The task is to find, among 14 crystals of space group P3m1, a crystal with an elastic constant C44 of 68 GPa, within 2 GPa. We calculate the elastic constant C44 for one candidate after another, with r2SCAN in VASP.

From earlier calculations, the mean nearest-neighbour distance of each candidate is already known. The values are listed below.

| candidate | mean nearest-neighbour distance (Å) |
|---|---|
| AlInAsP | 2.44 |
| Si3Sn | 2.42 |
| MgZrN2 | 2.08 |
| AlGa2P3 | 2.36 |
| AlInSbP | 2.50 |
| Ga2SbAs | 2.51 |
| In6SbAs5 | 2.66 |
| Cd4TeSe3 | 2.68 |
| AlIn3As3N | 2.40 |
| AlGa2N3 | 1.92 |
| GaAlAs2 | 2.45 |
| Ga2InN3 | 1.97 |
| AlInBiP | 2.52 |
| Al3SbAsP | 2.45 |

In earlier results for crystals of space group P3m1, crystals whose mean nearest-neighbour distance is larger mostly have an elastic constant C44 that is lower. This gives us a reasonable order in which to try the candidates.

We begin with Ga2SbAs, which gives 31 GPa. The result is below the target. We therefore choose a candidate with a smaller mean nearest-neighbour distance, namely MgZrN2 at 2.08 Å, and obtain 38 GPa. This is too low, so we turn to a crystal with a smaller mean nearest-neighbour distance: AlGa2N3, whose mean nearest-neighbour distance is 1.92 Å. It gives 100 GPa. The last two results give a linear estimate. The target should lie at a mean nearest-neighbour distance of about 2.00 Å. Among those left, Ga2InN3 is closest at 1.97 Å. It yields 69 GPa. The result lies within the tolerance, which makes this the crystal sought. No further candidates need to be checked.